Finding the share of In replaced by Al that gives GaIn3O6 (R3) a target density

The question here is at which share of In replaced by Al the density of GaIn3O6 (R3) reaches 6.729 g/cm³, within 0.100 g/cm³. We answer it with PBE calculations in CP2K. Calculations are possible at 0, 33.3, 66.7 and 100 %, and at no other settings.

We start at 100 % and get 4.499 g/cm³. With the first run at the end of the range already too low, every remaining candidate lies on one side. The workflow picks 33.3 % and obtains 6.167 g/cm³. From the last two runs, a linear estimate lands at about 11 %. The closest setting we have is 0 %. There the value is 6.747 g/cm³. That is close enough to 6.729 g/cm³, and the search ends after three runs.